## Search over thickness of a film with (010) faces for a chosen density of states near the Fermi level of W2Mo (Fmmm)

The density of states near the Fermi level of W2Mo (Fmmm) depends on the thickness of a film with (010) faces, and PBEsol runs in VASP are used to find where it reaches 0.689 states/eV per atom, within 0.020 states/eV per atom. Calculations can be performed at 4.5, 6.7, 8.9 and 11.1 Å only.

A first calculation at 6.7 Å gives 0.973 states/eV per atom.

This is too high, and one run does not show which way to go. A second run at 11.1 Å gives 0.684 states/eV per atom.

The target of 0.689 states/eV per atom is met within the tolerance after two runs.